To find which of 12 crystals of space group P4mm that contain gold has an elastic constant C11 of 168.4 GPa within 4.0 GPa, candidates are calculated singly with PET-OMat-S in UPET 0.3.1.

The table lists the formation energy of each candidate from earlier calculations.

| candidate | formation energy (eV/atom) |
|---|---|
| ZrInFeAu | -0.2090 |
| Fe2Co3Au3 | 0.0967 |
| Cd3CoAgAu3 | 0.0342 |
| LaYAu2Bi4 | -0.5715 |
| Ni3Au5 | 0.0473 |
| Co3Au5 | 0.1260 |
| Au5Pd3 | -0.0750 |
| Au5Pt3 | 0.0099 |
| TiZn2Ni2Au | -0.3022 |
| BaTaAl4Au4 | -0.2706 |
| ZrMnInAu | -0.2032 |
| GaCoAgAu | 0.0009 |

The choice among crystals of space group P4mm that contain gold is guided by earlier results. Within crystals of space group P4mm that contain gold, a higher formation energy mostly comes with a higher elastic constant C11. First, Cd3CoAgAu3 is calculated: 118.7 GPa. The target lies above this value, so Co3Au5, at a higher formation energy of 0.1260 eV/atom, is calculated next: 190.3 GPa. Linear estimation places the target at a formation energy near 0.0979 eV/atom. Among the candidates left, Fe2Co3Au3 lies nearest, at 0.0967 eV/atom, and its result is 201.9 GPa. The result for Fe2Co3Au3 moved away from the target, against the rule of thumb. So the formation energy is not all that counts, and the search goes on. Since the value is above the target, Ni3Au5 is chosen for its lower formation energy of 0.0473 eV/atom. Its result is 166.3 GPa. This is the crystal that was looked for, and the search ends.